# Finding the biaxial strain in the (001) plane that gives Bi4PIO4 (C2/m) a chosen mean nearest-neighbour distance

The question is this. At which biaxial strain in the (001) plane does the mean nearest-neighbour distance of Bi4PIO4 (C2/m) reach 2.426 Å, within 0.001 Å? We answer it with calculations using PBEsol in VASP. The choice is restricted. Runs are possible at -0.75, 0, +0.75 and +1.5 %, and not at values in between.

At +1.5 %, the starting point, the value comes out as 2.432 Å.

Here the result is too high. Since stretching a crystal usually moves its atoms apart, we can tell where to look rather than guess. The next run uses +0.75 %, and it yields 2.426 Å. That value is near enough to the target, so we stop after two runs.